## Selecting crystals of space group C2/m that contain palladium by their net spin moment per atom: a worked example

Among 8 crystals of space group C2/m that contain palladium, we look for a net spin moment per atom of 0.547 μB with a tolerance of 0.040 μB. The net spin moment per atom of each candidate is calculated with PBEsol in SIESTA 5.4.2, one at a time.

Before choosing, we collect what is already known. Earlier calculations provide the volume per atom for each candidate:

```
candidate  volume per atom (Å³)
Mn2PdPt                  14.469
Ni2PdPt                  12.848
Fe2PdPt                  13.418
Co2PdPt                  12.924
NiPd                     12.584
LiFePd2O4                10.122
Co3Pd2                   12.251
CoPd5                    13.963
```

For crystals of space group C2/m that contain palladium, earlier results give a useful rule: when the volume per atom is larger, the net spin moment per atom is mostly larger too. The choice below follows this rule.

First, Co2PdPt is calculated. The result is a net spin moment per atom of 1.079 μB.

The result is above the target. The next choice is a crystal with a smaller volume per atom: NiPd, at 12.584 Å³. It gives 0.522 μB.

This result is within the tolerance, so this is the crystal being sought.